### Finding the pressure that gives AlGa6SbAs6 (Cm) its target lattice parameter a

The question for AlGa6SbAs6 (Cm) is at which pressure its lattice parameter a reaches 13.4472 Å, within 0.0100 Å. We are answering it with GFN1-xTB calculations in tblite 0.8.0. For now, the set of settings we can run is limited to 0, 1, 2 and 4 GPa.

The first run, at 1 GPa, gives 13.5221 Å.

Our current value is too high, and pressure usually shortens the lattice parameters. That tells us which side to search, so the next setting was 2 GPa, giving 13.4537 Å. We are now within the tolerance of the target, so no further runs are needed. In total the search took two runs.